## Ni3PdGe4 (Pm): finding the pressure that gives a chosen change in volume per atom

For Ni3PdGe4 (Pm), the change in volume per atom depends on the pressure. Runs with PBE in VASP are used to find where it equals −3.2 %, within 0.1 %. The available runs are limited to 1.5, 3, 4.5 and 6 GPa.

A first calculation at 3 GPa gives −2.2 %. The result lies above the target. A single run cannot reveal the trend, so the next run is at 1.5 GPa. The value there is −1.1 %.

The last two runs define a straight line. It meets the target at roughly 4.4 GPa, so the next run is at 4.5 GPa. The value is −3.1 %. This value is close enough to the target of −3.2 %. No further run is needed.